**Search for a prescribed mean nearest-neighbour distance among crystals that contain zirconium**

The target is a mean nearest-neighbour distance of 2.650 Å within 0.020 Å. Candidates are 10 crystals that contain zirconium, calculated successively with LDA in GPAW 26.7.0. Known values of mean atomic mass for all candidates are given below.

```
candidate           mean atomic mass (u)
Zr2TiC3 (I4/mmm)                    44.4
ZrSnO4 (Cmmm)                       45.7
ZrGaNi2 (Heusler)                   69.6
ZrGeSn2O8 (Cmm2)                    44.1
ZrNi (Cmcm)                         75.0
BaSrZr2O6 (P4/mmm)                  50.3
BaCaZr2O6 (P4/mmm)                  45.6
ZrHfS4 (P-3m1)                      66.3
ZrSiGe2 (P-4m2)                     66.1
ZrAs (P6_3/mmc)                     83.1
```

For crystals that contain zirconium, earlier results link a higher mean atomic mass mostly to a larger mean nearest-neighbour distance. This guides the selection. The calculation begins with ZrSnO4 and yields 2.053 Å. To raise the result, the next candidate has a higher mean atomic mass: ZrAs at 83.1 u, yielding 2.657 Å. The search stops here: this is the crystal sought.